At what thickness of a film with (010) faces does the band gap of MgZn3SeS3 (Cm) come to 2.541 eV, within 0.030 eV? This is settled by calculations with PBEsol in VASP 6.6.1. No settings other than 3.9, 5.8, 7.8 and 9.7 Å were accessible to the calculations.

Starting at 3.9 Å, the result is 3.118 eV. The first run, at the extreme end of the available settings, gives a value above the target, so only the settings on one side remain. The next is 7.8 Å, which gives 2.633 eV. Continuing in the same direction, the run at 9.7 Å gives 2.521 eV. This falls within the tolerance, which concludes the search.

Each run described above appears in the table below, in the order carried out.

```
thickness (Å),band gap (eV)
3.9,3.118
7.8,2.633
9.7,2.521
```